The aim was to find, among 13 crystals of three elements, a crystal whose minimum direct gap is 4.6 eV to within 0.1 eV. Each candidate was calculated separately using r2SCAN in GPAW 26.7.0. The geometries used here come from an earlier relaxation with PBEsol. The candidates and their known mean atomic masses are as follows.

```json
[
  {"candidate": "LiTaO3", "structure": "P4/mbm", "mean atomic mass (u)": 47.18},
  {"candidate": "TiSiO4", "structure": "P2/c", "mean atomic mass (u)": 23.32},
  {"candidate": "GaIn4P5", "structure": "Imm2", "mean atomic mass (u)": 68.39},
  {"candidate": "K2PdC2", "structure": "P-3m1", "mean atomic mass (u)": 41.73},
  {"candidate": "Ca2ZnP2", "structure": "I4/mmm", "mean atomic mass (u)": 41.50},
  {"candidate": "Cd2SeS", "structure": "P-4m2", "mean atomic mass (u)": 83.96},
  {"candidate": "CaZrO3", "structure": "P4mm", "mean atomic mass (u)": 35.86},
  {"candidate": "KBiS2", "structure": "R-3m", "mean atomic mass (u)": 78.05},
  {"candidate": "ZnCd2Se3", "structure": "Imm2", "mean atomic mass (u)": 87.85},
  {"candidate": "Al3InO6", "structure": "R3", "mean atomic mass (u)": 29.18},
  {"candidate": "YNbO4", "structure": "Cmmm", "mean atomic mass (u)": 40.97},
  {"candidate": "Zn6Te5Se", "structure": "Cm", "mean atomic mass (u)": 92.44},
  {"candidate": "LiAlH4", "structure": "P-43m", "mean atomic mass (u)": 6.33}
]
```

Earlier results for crystals of three elements show that those with a higher mean atomic mass mostly have a smaller minimum direct gap, and this is used to guide the choice of candidates.

1. The calculation for ZnCd2Se3, the first candidate, gives 1.2 eV.
2. The value is too low. Moving to a lower mean atomic mass, the next candidate was Al3InO6, with 29.18 u, and it gave 4.6 eV.

This crystal is accordingly the one that was being looked for, and no further candidates need to be examined.